### ZnCO3 (R-3c): finding the pressure that gives the wanted change in volume per atom

At what pressure does the change in volume per atom of ZnCO3 (R-3c) come to -7.21 % within 0.40 %? I determined this with PBE calculations in CP2K. The available runs cover 5, 10, 15 and 20 GPa and nothing in between.

My first calculation is at 5 GPa. It gives -4.01 %. My first run used a setting at one end of the available range, and the value came out too high. That left only the settings on one side. I ran 15 GPa next, and it gave -10.00 %. A linear estimate gives about 10.3 GPa. The nearest available setting is 10 GPa, and there the value is -7.26 %. This lies close enough to the target of -7.21 %, and I stopped after three runs.